Which of 14 crystals that contain tin has a band gap of 4.0 eV, within 0.2 eV? The band gap is calculated for one candidate at a time with HSEsol in VASP 6.6.1. Before these calculations, the structures had been relaxed with a different method, PBE. The following table gives the mean atomic mass of every candidate, which is known in advance.

| candidate | mean atomic mass (u) |
|---|---|
| ZrTiSiSnO8 (I-4m2) | 34.49 |
| Hf2Si4SnPbO16 (Imm2) | 43.80 |
| HfSnO4 (P-4m2) | 60.20 |
| Ti2SiSnO8 (I-4m2) | 30.88 |
| GeSnSb2Te5 (Cm) | 119.21 |
| Tl2SnPbI6 (P4/m) | 149.61 |
| Ca3Ti2SnO9 (Cm) | 31.91 |
| SnO2 (R32) | 50.24 |
| Cs2SnPbI5Cl (Pmmm) | 126.17 |
| CsRbSnI4Br2 (Cm) | 111.61 |
| Ge4Sn3S7 (C2/m) | 62.22 |
| Sr3SnO (Pm-3m) | 79.51 |
| MgSnN2 (P-4m2) | 42.76 |
| SnPb3O (Pm-3m) | 151.26 |

Among crystals that contain tin, a higher mean atomic mass has mostly gone with a smaller band gap in earlier results. This trend guides the choice of candidates.

For the first candidate, Sr3SnO, the calculation gives 0.2 eV. The result is below the target. The search therefore moves to a crystal with a lower mean atomic mass, Ca3Ti2SnO9 (31.91 u), which gives 4.4 eV. From the last two points, a straight line predicts a mean atomic mass of roughly 36.44 u. The nearest remaining crystal is ZrTiSiSnO8, with 34.49 u. It yields 4.0 eV. The search is complete after three runs, because this crystal matches the target within the tolerance.